To find which of 8 crystals that contain silicon reaches a minimum direct gap of 1.314 eV within 0.100 eV, the candidates are calculated in turn with revPBE in SIESTA. The calculations start from structures that were relaxed earlier with r2SCAN.

The candidates are listed below together with their mean atomic mass, which does not need to be calculated.

\begin{tabular}{lrr}
\hline
candidate & structure & mean atomic mass (u) \\
\hline
Si9C & I-4 & 26 \\
Mg4HfSiO8 & C2/m & 31 \\
Si9Sn & I-4 & 37 \\
Si7SnC8 & R3m & 26 \\
Si5Ge7N16 & P1 & 31 \\
Si5Ge7P16 & P1 & 41 \\
Si9Ge & I-4 & 33 \\
Na2ZnSiO4 & Pc & 25 \\
\hline
\end{tabular}

In earlier results for crystals that contain silicon, the minimum direct gap mostly falls as the mean atomic mass rises, so that a higher mean atomic mass goes with a smaller minimum direct gap. The candidates are chosen accordingly.

1. For the first candidate, Si5Ge7N16, the calculation gives 3.645 eV.
2. Because the value is too high, the search turns to Si5Ge7P16, which has a higher mean atomic mass (41 u). The calculation gives 0.394 eV.
3. From the last two points, a straight line predicts a mean atomic mass of roughly 38 u. The nearest remaining crystal is Si9Sn, with 37 u. It yields 1.266 eV.

This time the calculation gives 1.266 eV for Si9Sn, which meets the target, so the search stops here.